**Tuning the in-plane stress of Ge2Se3S (C2) by biaxial strain in the (001) plane**

This search varies the biaxial strain in the (001) plane for Ge2Se3S (C2). The target is an in-plane stress of 0.65 GPa, give or take 0.10 GPa. The calculations use r2SCAN in VASP 6.6.1. The runs are limited to -2.4, -1.2, +1.2 and +2.4 %.

The search begins with a run at +2.4 %, which gives 0.95 GPa.

So far the result is too high. Since more stretching needs more tensile stress, the next run uses -1.2 %. The result is -0.49 GPa.

A straight line through the last two runs reaches the target at about +1.7 %. The nearest available setting is +1.2 %. It gives 0.47 GPa.

No setting meets the target. The results for the neighbours +1.2 % and +2.4 % bracket 0.65 GPa, but both miss the tolerance. The nearest is +1.2 %, at 0.47 GPa. Linear interpolation puts the target near +1.7 %.